Question: which of 13 films that contain indium reaches an ionisation energy of 4.65 eV, within 0.06 eV? I compute candidates one by one using LAK in VASP 6.6.1. Structures had been relaxed with PBE prior to these runs. Earlier calculations supply the following band gaps for the candidates.

| candidate | crystal structure | film | band gap (eV) |
|---|---|---|---|
| In2BiSb(11-20) | R3m | 9.5 Å | 0.61 |
| Al4InAs2P3(11-20) | R3m | 4.0 Å | 2.56 |
| In3AsP2(100) | I-4m2 | 8.5 Å | 1.55 |
| GaIn4Sb3As2(11-20) | R3m | 9.0 Å | 0.98 |
| LaYSc2In2N6(110) | – | 10 Å, La at the surface | 0.82 |
| In2PN(11-20) | P3m1 | 3.9 Å | 1.87 |
| GaInSbAs(11-20) | P3m1 | 8.7 Å | 1.36 |
| InAgSe2(110) | I-42d | 6.6 Å | 1.77 |
| Ga2In3As5(100) | I-4m2 | 6.4 Å | 0.72 |
| InN(11-20) | wurtzite | 7.1 Å | 0.77 |
| ScAl2InN4(11-20) | R-3m | 6.2 Å | 0.38 |
| GaInSb2(11-20) | R3m | 11.4 Å | 0.73 |
| AlInAs2(11-20) | R3m | 8.4 Å | 1.71 |

Earlier results for films that contain indium show that those with a larger band gap mostly have a higher ionisation energy. I use this to guide the choice.

First, GaIn4Sb3As2(11-20): 4.90 eV.

Above the target, so the next candidate should have a smaller band gap. InN(11-20), at 0.77 eV, gives 5.58 eV.

For InN(11-20), the value went the wrong way, which shows that the band gap is only part of the picture. We need to come down, so we choose ScAl2InN4(11-20), whose band gap is smaller, at 0.38 eV. This gives 4.69 eV.

This crystal fits the requirement. Search complete.